**Pressure as a control parameter for the density of Pb (fcc)**

This section determines the pressure at which the density of Pb (fcc) equals 10.17 g/cm³ to within 0.10 g/cm³, using PBE calculations in the unnamed code. Calculations can be carried out only at -2, -1, 0, 0.9, 2.1, 4.5, 9, 15, 22.5 and 30 GPa.

The initial run is made at 4.5 GPa and yields 11.79 g/cm³. The current value is too high. It is known that pressure raises the density. The search therefore moves to -2 GPa, which yields 10.18 g/cm³. With this result inside the tolerance, the search ends.